The question is which biaxial strain in the (0001) plane brings the strain normal to the plane of AgAu3O2 (R-3m) to -2.254 %, within 0.200 %. Each run uses TPSS in VASP 6.6.1. Only the settings -1.5, -0.75, +0.75 and +1.5 % are available for runs.

A first calculation at -1.5 % yields 2.189 %.

The value so far is too high. Since a crystal that is stretched in a plane usually gets thinner across it, the next run uses +0.75 %, which gives -1.109 %.

A linear estimate from the last two runs puts the target near +1.53 %. The closest setting, +1.5 %, yields -2.221 %.

This is within tolerance of the target, -2.254 %, and the search ends after three runs.